The aim is to find the biaxial strain in the (100) plane at which AlGaO3 (Cm) has a minimum direct gap of 3.18 eV, within 0.01 eV. The minimum direct gap is calculated with PBEsol in Quantum ESPRESSO 7.5. Calculations are available only at 0, +1, +2 and +3 %.

The search begins at 0 %, with a result of 3.28 eV. With the extreme setting already giving too high a value, only settings in one direction are left to test. Next is +1 %, with a result of 3.23 eV.

The last two runs, joined by a straight line, point to about +2.0 %. At +2 %, the nearest available setting, the result is 3.18 eV. The target value 3.18 eV is reached within the tolerance, which ends the search.